The goal is the share of Ti replaced by V that brings the density of TiO2 (Pbca) to 4.071 g/cm³, with a tolerance of 0.010 g/cm³. The runs use MACE-MPA-0 in MACE. Only the settings 0, 37.5, 50 and 87.5 % are available for runs.

We start at 87.5 % and obtain 4.202 g/cm³. An extreme setting gives the first value, and that value is too high. The search therefore continues on the one remaining side with 50 %, which returns 4.109 g/cm³.

From a linear estimate on the last two points, the target lies at about 35 %. The run at the nearest setting, 37.5 %, gives 4.072 g/cm³. That is within the tolerance, which ends the search after three runs.